At which pressure does the volume per atom of Fe2SeS (P-6m2) reach 12.38 Å³, within 0.02 Å³? We answer this with calculations using PBEsol in VASP. We can only run the calculations at the following settings: 0, 2, 4 and 6 GPa. Values in between are not available.

The first run, at 0 GPa, gives 12.75 Å³. So far the value is too high. Here some physics helps: pressure lowers the volume per atom. Following that, we try 2 GPa and get 12.61 Å³. If we draw a straight line through the last two results, it hits the target at about 5.3 GPa. We run the nearest available setting, 6 GPa, and get 12.37 Å³. Good, that lies within the tolerance of the target value. The search ends here.